Which of 12 crystals that contain antimony has an effective electron mass of 0.164 mₑ within 0.020 mₑ? To answer this, the effective electron mass was calculated candidate by candidate using optB88-vdW in CP2K 2026.2.

The table below lists the band gap of each candidate as known from earlier calculations.

| candidate | structure | band gap (eV) |
|---|---|---|
| SrPbSbI | R3m | 1.27 |
| BiSbTeSe2 | R3m | 0.38 |
| ScPtSb | half-Heusler | 0.57 |
| TaSbCl8 | Cmmm | 1.27 |
| Al6BiSb5 | P-4m2 | 0.99 |
| AlSb | wurtzite | 1.06 |
| BiSbBr6 | R3 | 2.34 |
| Al7Sb2P5 | R3m | 0.40 |
| GaAlSb2 | P-4m2 | 0.30 |
| SnBiSbTe4 | R3m | 0.35 |
| Al6SbP5 | P3m1 | 0.43 |
| Ga5SbAsP3 | P1 | 0.54 |

The choice of candidates relied on earlier results for crystals that contain antimony, in which the effective electron mass is mostly larger where the band gap is larger. First, Ga5SbAsP3 was calculated. The result is 0.038 mₑ. This is below the target, so a crystal with a larger band gap was chosen next: Al6BiSb5, whose band gap is 0.99 eV. It gives 0.062 mₑ. The result is too low. The next candidate, SrPbSbI, has a larger band gap (1.27 eV) and gives 0.281 mₑ. Linear estimate: a band gap of about 1.12 eV. Nearest remaining candidate: AlSb, with 1.06 eV. Result: 0.154 mₑ. With this result within the tolerance, the search is complete. It required four runs.